Setting the band gap of Al3As2P (Imm2) by pressure

At what pressure does the band gap of Al3As2P (Imm2) reach 2.96 eV, within 0.01 eV? Calculations with B3LYP in PySCF answer this. The geometries come from an earlier relaxation with PBE. Only 0, 1.5, 3 and 6 GPa are open to calculation.

The first run, at 3 GPa, gives 2.90 eV. This is too low. With a single run the direction is unknown, so we test 6 GPa and get 2.84 eV. A straight line through the last two results points to 0.0 GPa. The nearest setting we can use is 0 GPa. It gives 2.96 eV. The target is 2.96 eV, and this result lies within the tolerance. We stop here.